This section searches 9 films with (10-10) faces for a surface energy of 2.29 J/m², within 0.09 J/m². Each candidate is calculated in turn with PET-OMAD-S in UPET 0.3.1. Earlier calculations give the mean nearest-neighbour distance for every candidate. They are listed below.

```
candidate	crystal structure	film	mean nearest-neighbour distance (Å)
Nb2N(10-10)	P-31m	13.7 Å	2.11
NaS(10-10)	P-62m	11.0 Å	2.46
TaNbC2(10-10)	R-3m	5.5 Å	2.05
TiPdGe(10-10)	P-62m	3.8 Å	2.54
TlMo3Te3(10-10)	P6_3/m	8.2 Å	2.81
CuRu(10-10)	R-3m	3.8 Å	2.48
PdBi(10-10)	NiAs type	11.2 Å	2.78
NbN(10-10)	NiAs type	5.1 Å	2.11
ZnPtSn2(10-10)	P-3m1	11.4 Å	2.63
```

Among films with (10-10) faces, a larger mean nearest-neighbour distance mostly goes with a lower surface energy. The search uses this to pick candidates.

1. Candidate 1 is TaNbC2(10-10), with a surface energy of 3.57 J/m².
2. The result is too high. So the search turns to a larger mean nearest-neighbour distance. The choice is CuRu(10-10), at 2.48 Å. Its result is 2.40 J/m².
3. The last two results define a straight line. It reaches the target at a mean nearest-neighbour distance of about 2.52 Å. TiPdGe(10-10) is nearest among those left, at 2.54 Å, and it gives 1.86 J/m².

This search found no crystal that meets the target of 2.29 J/m². After three runs, the expected mean nearest-neighbour distance lies between 2.48 Å and 2.54 Å. None of the candidates not yet tried has a value there. The closest result came from CuRu(10-10), at 2.40 J/m².